**Searching crystals of space group C2 for a wanted band gap**

I want to find which of 10 crystals of space group C2 has a band gap of 3.798 eV, within 0.200 eV. I calculate the band gap for one candidate at a time with PBE in CP2K 2026.2. Geometries: relaxed earlier with PBEsol, then kept fixed for these calculations.

For each candidate I already have the mean atomic mass:

```json
[
  {"candidate": "HfCdSi2O7", "mean atomic mass (u)": 42},
  {"candidate": "Al3InHg2Se8", "mean atomic mass (u)": 88},
  {"candidate": "Zn5Te2S3", "mean atomic mass (u)": 68},
  {"candidate": "Fe3Ni3C2", "mean atomic mass (u)": 46},
  {"candidate": "Si4Ge", "mean atomic mass (u)": 37},
  {"candidate": "ScGaSi2O7", "mean atomic mass (u)": 26},
  {"candidate": "Ti2GeO6", "mean atomic mass (u)": 29},
  {"candidate": "NbW2CN2", "mean atomic mass (u)": 83},
  {"candidate": "YScSi2O7", "mean atomic mass (u)": 27},
  {"candidate": "LuScGe2O7", "mean atomic mass (u)": 43}
]
```

From what I have seen before for crystals of space group C2, the band gap tends to fall as the mean atomic mass rises. I pick candidates on that basis.

Candidate 1 is ScGaSi2O7. Result: 4.199 eV.

To bring the value down I chose Ti2GeO6, whose mean atomic mass of 29 u is higher. Its result is 3.792 eV.

This is within tolerance, so the search ends here after two runs.